The target is a Debye temperature of 356 K with a tolerance of 10 K, among 11 crystals of space group P-43m. Calculations use PBEsol in VASP, one candidate at a time.

Known mean nearest-neighbour distances from earlier calculations, one per candidate:

\begin{tabular}{lr}
\hline
candidate & mean nearest-neighbour distance (Å) \\
\hline
NbCu3Se4 & 2.432 \\
NbCu3Te4 & 2.586 \\
AlGa3P4 & 2.358 \\
V4Co4SiGe3 & 2.340 \\
WSi3C4 & 1.928 \\
Mg3ZnSe4 & 2.502 \\
Zn4S3O & 2.140 \\
NbCu3S4 & 2.316 \\
Nb4Co4Sn3Pb & 2.551 \\
Rb4MoS4 & 2.752 \\
BeHg3Te4 & 2.598 \\
\hline
\end{tabular}

Earlier results for crystals of space group P-43m show that those with a larger mean nearest-neighbour distance mostly have a lower Debye temperature. This guides the choice. Mg3ZnSe4 is calculated first and gives 244 K. Since the value falls short of the target, we pick NbCu3S4, with a smaller mean nearest-neighbour distance of 2.316 Å. Its result is 311 K. A straight line through the two latest results reaches the target at a mean nearest-neighbour distance near 2.191 Å. Zn4S3O has the closest mean nearest-neighbour distance of the remaining crystals, 2.140 Å, and yields 359 K. This is the crystal the search was looking for. It took three runs.